**Screening crystals that contain phosphorus for a target net spin moment per atom**

For 11 crystals that contain phosphorus, the net spin moment per atom is computed candidate by candidate with rev-vdW-DF2 in VASP 6.6.1 until one reaches 0.212 μB within 0.030 μB. Previously calculated mean nearest-neighbour distances for all candidates are as follows.

```
candidate      structure  mean nearest-neighbour distance (Å)
VCuP2Se6              C2                               2.3069
MnPTe3               R-3                               2.5225
Mn2As3P2Cl3         P31m                               2.4196
MnBePCl               Cm                               2.2242
VP2S6                 R3                               2.0882
Mn2AsPS6              Cm                               2.2399
Mn2As3P2BrCl2         Cm                               2.4355
CoAs2PCl2             C2                               2.2542
MnGeP2Se6             C2                               2.3371
Mn2SbP2         P6_3/mmc                               2.3714
MoPI               P-6m2                               2.6216
```

Previous results for crystals that contain phosphorus establish a tendency for the net spin moment per atom to be larger where the mean nearest-neighbour distance is larger. The search makes use of this.

The first candidate, Mn2As3P2BrCl2, gives a net spin moment per atom of 0.870 μB. This is above the target, so the next candidate has a smaller mean nearest-neighbour distance: VP2S6, with a mean nearest-neighbour distance of 2.0882 Å. It gives 0.111 μB. The value falls short of the target. MnBePCl, whose mean nearest-neighbour distance is larger at 2.2242 Å, is calculated next. It gives 0.000 μB. For MnBePCl, the deviation from the target increased against expectation. Mean nearest-neighbour distance alone does not determine the outcome. With the value below the target, VCuP2Se6 is tried next for its larger mean nearest-neighbour distance of 2.3069 Å. The result is 0.200 μB. The target of 0.212 μB is met by VCuP2Se6, with 0.200 μB, after four runs in total.